The aim is to find, among 13 crystals of space group Cmmm, one with a Debye temperature of 491.86 K, within 20.00 K. Candidates are calculated one by one with MACE-MPA-0 in MACE.

Each candidate's mean atomic mass is known in advance and listed below.

| candidate | mean atomic mass (u) |
|---|---|
| HgPt3O6 | 88.18 |
| YTaO4 | 55.64 |
| Co3Pd | 70.80 |
| HfSiGe2O8 | 39.99 |
| CaZn4Cu | 60.86 |
| MnCo2Ni5 | 58.28 |
| TiAl2W | 71.42 |
| Sc2TaNbO8 | 40.98 |
| FeNiBi2 | 133.12 |
| ZrV | 71.08 |
| FeCo5Pt6 | 126.75 |
| YCoNi4 | 63.77 |
| Zr6CN5 | 52.45 |

Among crystals of space group Cmmm, earlier results link a higher mean atomic mass to a lower Debye temperature in most cases. The search uses this.

Candidate one is HfSiGe2O8, at 690.07 K. Above the target. Next is TiAl2W, whose mean atomic mass is higher at 71.42 u, giving 330.69 K. Drawing a straight line through the two latest points gives a mean atomic mass near 57.32 u, so MnCo2Ni5 (58.28 u) is next. It gives 501.03 K. This crystal fits the target, and no further candidates are needed.